**Data for TaVC2 (R-3m): density against strain along [0001] under uniaxial stress**

For TaVC2 (R-3m), the strain along [0001] under uniaxial stress is to be found at which the density equals 10.41 g/cm³ to within 0.01 g/cm³. The question is answered by calculations with TPSS, using VASP. No settings other than 0, +0.75, +1.5 and +2.25 % were considered in the calculations.

The search is started at 0 %, where 10.49 g/cm³ is obtained. The next run used +0.75 %, which gave 10.45 g/cm³. This setting was chosen on the side indicated by physics, since stretching a crystal usually lowers its density and the preceding value was too high. A straight line through the last two runs reaches the target at about +1.50 %. The nearest available setting is +1.5 %, which gives 10.41 g/cm³. The deviation from the target is within the tolerance. The search was therefore closed.